# Minimum direct gap among crystals that contain copper

Which of 11 crystals that contain copper has a minimum direct gap of 1.196 eV, within 0.060 eV? The minimum direct gap is calculated with HSE06 in the unnamed plane-wave code, one candidate at a time. Earlier calculations already provide the formation energy for each candidate. These values are:

| candidate | structure | formation energy (eV/atom) |
|---|---|---|
| CuInS2 | I-42d | -0.643 |
| AlTlCu2SeS3 | P1 | -0.620 |
| AlGaCu2SeS3 | P1 | -0.823 |
| Cu2GeSe2S | Cmc2_1 | -0.364 |
| CaCu2SnSe3S | Cm | -0.804 |
| Mg2AlCuSe4 | I-42m | -1.102 |
| CuAgHgSiTe4 | I-4 | -0.219 |
| ZnAlCuSe3 | Cm | -0.818 |
| ZnCu2GeSe4 | I-42m | -0.492 |
| In2Cu2Te3S | C2 | -0.461 |
| GaCuTe2 | I-42d | -0.427 |

The search draws on a trend seen earlier for crystals that contain copper: a higher formation energy mostly comes with a smaller minimum direct gap.

The search begins with CuInS2, which gives 1.291 eV. Too high. Next is AlTlCu2SeS3, whose formation energy is higher at -0.620 eV/atom. Result: 1.178 eV. With this result the crystal in question is found, after two runs.